## Choosing from crystals that contain tin by band gap

I looked for a crystal among 10 crystals that contain tin with a band gap of 1.32 eV within 0.20 eV, calculating one candidate at a time with HSEsol in the unnamed plane-wave code. The geometries come from a prior relaxation with PBEsol.

The table gives the known mean atomic mass of each candidate.

| candidate | mean atomic mass (u) |
|---|---|
| Ba2RuSnO6 (P4/mmm) | 59.04 |
| CaSn3Se2S2 (P4/mmm) | 77.28 |
| Si3Ge5Sn2 (R3m) | 68.48 |
| Zr2SiSnO8 (Cmm2) | 38.10 |
| WSnO5 (Amm2) | 54.65 |
| Sn3N4 (I-43d) | 58.88 |
| GeSnO4 (P2_1/m) | 42.56 |
| Cu4SnP10 (R3m) | 45.51 |
| CdSnP2 (I-42d) | 73.27 |
| Mg2TiSnO6 (Pmm2) | 31.12 |

For crystals that contain tin, earlier results show a smaller band gap mostly in those with a higher mean atomic mass. The search follows this. First candidate: GeSnO4, giving 3.04 eV. The result is above the target, so I took Ba2RuSnO6, with a higher mean atomic mass of 59.04 u. It gives 0.00 eV. A linear estimate through the last two results puts the mean atomic mass at about 51.88 u. The nearest remaining crystal, WSnO5 at 54.65 u, gives 1.18 eV. This is the crystal I was looking for, so the search ends here.